The question here is at which thickness of a film with (100) faces the density of states near the Fermi level of TiAl3 (I4/mmm) reaches 0.76 states/eV per atom, within 0.01 states/eV per atom. We answer it with LDA calculations in CP2K. Structure relaxation was done in an earlier step, using PBE. You can choose from 5.8, 7.7, 9.6 and 11.5 Å. Other settings cannot be run.

To begin, we calculate at 9.6 Å. The result is 0.73 states/eV per atom. This is too low. To find out which way the value moves, we make a second run at 11.5 Å and get 0.64 states/eV per atom.

That moved away from the target. We go the other way, to 7.7 Å, and get 0.76 states/eV per atom. So 7.7 Å is the setting we were looking for, with a value of 0.76 states/eV per atom, found in three runs.

The table below lists every run described above, in the order they were carried out.

| thickness (Å) | DOS within 0.2 eV of the Fermi level (states/eV per atom) |
|---|---|
| 9.6 | 0.73 |
| 11.5 | 0.64 |
| 7.7 | 0.76 |